Calculations with PBEsol in VASP 6.6.1 serve to find the share of Mg replaced by Cd that brings the mean nearest-neighbour distance of MgZnO2 (Pmmm) to 2.1803 Å, to within 0.0030 Å. Calculations are available only at 0, 33.3, 66.7 and 100 %, so the answer must be chosen from these settings.

At 66.7 %, the starting point, the result is 2.1721 Å. The value is too low so far, and the direction of change is not yet known, so 33.3 % is tried next. The result is 2.1169 Å. After the step in the wrong direction, the search reverses and continues at 100 % with a result of 2.1805 Å. The result is within the tolerance, which ends the search after three runs.